# Which pressure puts the density of YTaO4 (P-4m2) where we want it

To find the pressure that brings the density of YTaO4 (P-4m2) to 8.25 g/cm³ (within 0.03 g/cm³), I ran a series of MACE-MPA-0 calculations with MACE. You can't pick an arbitrary value here. Runs are possible only at 0, 4, 8 and 12 GPa.

At 0 GPa the result is 7.91 g/cm³. At this point the result is too low. The physics helps here: pressure raises the density. So 8 GPa is the sensible next step, and it returns 8.27 g/cm³.

The result is within the tolerance around the target, which ends the search after two runs. Between the runs, 8.25 g/cm³ itself would be hit at around 7.56 GPa.